At which biaxial strain in the (110) plane does the minimum direct gap of AlP (zinc blende) come to 3.997 eV? The tolerance is 0.010 eV. To answer this, I ran HSE06 calculations in PySCF. The atomic positions and cells were relaxed with PBEsol beforehand. We were limited to runs at -1, -0.5, 0, +0.5 and +1 %.

The search begins at 0 %. Here the result is 4.225 eV. The first result is too high. It is not yet clear which way to go. To find out, a run at −0.5 % follows. It gives 4.251 eV.

The result got worse after the last step. So I went the other way, to +0.5 %. There the result is 4.113 eV. I drew a straight line through the last two results. It meets the target at about +1.34 %. The nearest setting is +1 %, which gives 3.993 eV. This result is within the tolerance of the target. The search ends here.